The question is at which pressure the mean nearest-neighbour distance of Sc2PBr (P4/mmm) reaches 2.82 Å. A tolerance of 0.01 Å is allowed. Calculations with PBEsol in GPAW 26.7.0 answer it. The available settings are 0, 4, 8 and 12 GPa. No others can be used.

The search begins at 0 GPa. This gives 2.86 Å. The value so far is too high. We know that pressure usually brings the atoms closer together. The next setting is therefore 8 GPa. It gives 2.79 Å. A straight line through the last two runs reaches the target at about 4.6 GPa. The nearest available setting is 4 GPa. It gives 2.82 Å. The target of 2.82 Å is met within the tolerance. The search stops here.